**Biaxial strain in the (010) plane as a control on the band gap of Zn6Cd2SeS7 (Cm)**

At which biaxial strain in the (010) plane does the band gap of Zn6Cd2SeS7 (Cm) come to 1.55 eV, within 0.01 eV? Calculations with PBEsol in SIESTA 5.4.2 are used to answer this. Runs are possible at -0.75, 0, +0.75 and +1.5 % only, so the answer has to be one of these settings.

The search begins at 0 %, with a result of 1.65 eV. This is too high, and one run does not show which way to go, so a second run is made at +0.75 %. It gives 1.55 eV. This is within the tolerance, and the search ends after two runs.